### Finding a crystal with the wanted maximum zone-centre phonon frequency without LO shift among crystals of space group P-6m2 that contain tin

I looked for a crystal among 8 crystals of space group P-6m2 that contain tin with a maximum zone-centre phonon frequency without LO shift of 148 cm⁻¹, give or take 4 cm⁻¹. Each candidate was calculated in turn with PBE in VASP 6.6.1.

The table below gives the mean nearest-neighbour distance of each candidate, taken from earlier calculations.

| candidate | mean nearest-neighbour distance (Å) |
|---|---|
| InAg9Sn2 | 2.95 |
| CdCu2Sn | 2.61 |
| YRu3SiSn | 2.64 |
| AgSn3 | 3.10 |
| Cu2PdSn | 2.52 |
| Cu2AgSn | 2.57 |
| Cu2SnBi | 2.66 |
| CdPt2Sn | 2.77 |

I chose the next candidate using a trend from earlier results for crystals of space group P-6m2 that contain tin: where the mean nearest-neighbour distance is larger, the maximum zone-centre phonon frequency without LO shift is mostly lower. For YRu3SiSn, the first one I calculated, the maximum zone-centre phonon frequency without LO shift is 376 cm⁻¹. Above the target, so I went to a larger mean nearest-neighbour distance. AgSn3 (3.10 Å) gives 117 cm⁻¹. To bring the value up I chose InAg9Sn2, with a smaller mean nearest-neighbour distance (2.95 Å). It gives 152 cm⁻¹. This is the crystal I was looking for, so the search ends here.